This search runs through 12 crystals that contain fluorine, one PBE calculation in VASP at a time, until a density of 3.897 g/cm³, within 0.400 g/cm³, turns up.

We already know the mean atomic mass for all candidates. Here are the values.

| candidate | mean atomic mass (u) |
|---|---|
| Hf3Si2F (I4/mmm) | 101.77 |
| Sn4F (Im-3m) | 98.77 |
| Pb4F (P4/mmm) | 169.56 |
| KZnF3 (Cm) | 32.29 |
| Bi2F3 (R-3c) | 94.99 |
| ZrF3 (Cmmm) | 37.05 |
| Bi3F (Cmmm) | 161.48 |
| Sc2H3F3 (P-4m2) | 18.74 |
| IrF (P4/nmm) | 105.61 |
| Hf6F (P1) | 155.71 |
| HoHgF4 (F-43m) | 73.59 |
| LiTlF3 (cubic perovskite) | 53.66 |

Among crystals that contain fluorine, a higher mean atomic mass mostly goes with a higher density, according to earlier results. The search uses this to pick its next candidate.

We begin with ZrF3, which gives 6.044 g/cm³. Since the value lies above the target, we choose Sc2H3F3 for its lower mean atomic mass, 18.74 u. Its result is 1.960 g/cm³. A straight line through the last two results puts the target at a mean atomic mass of about 27.42 u. Of the remaining candidates, KZnF3 comes nearest with 32.29 u, and it gives 3.809 g/cm³. This crystal fits the target, and the search finishes after three runs.